The aim was to find the pressure at which the mean nearest-neighbour distance of ZnS (zinc blende) reached 2.315 Å, within 0.003 Å. Each run was a PBE calculation in Quantum ESPRESSO. Only 0, 2, 4 and 6 GPa were available as settings for the runs.

At 0 GPa, the first result was 2.353 Å. The value so far was too high. Since pressure usually brings the atoms closer together, the next run used 2 GPa, which gave 2.333 Å. The straight line through the two latest points met the target at about 3.8 GPa. At 4 GPa, the nearest available setting, the result was 2.315 Å. That value was close enough to 2.315 Å, and the search stopped there, having taken three runs.